Search over share of Te replaced by Se for the volume per atom of CdTe (zinc blende)

Search over share of Te replaced by Se for CdTe (zinc blende). Goal: volume per atom = 32.78 Å³ within 0.30 Å³. Runs: PBE, VASP. Runs are available only at 0, 25, 50, 75 and 100 %.

Initial setting 75 %, result 31.36 Å³. Low by more than the tolerance. Second point at 100 %: 29.81 Å³.

From a linear fit to the last two runs, target near 52 %. Closest setting 50 % gives 32.94 Å³. That meets the tolerance. No further runs needed.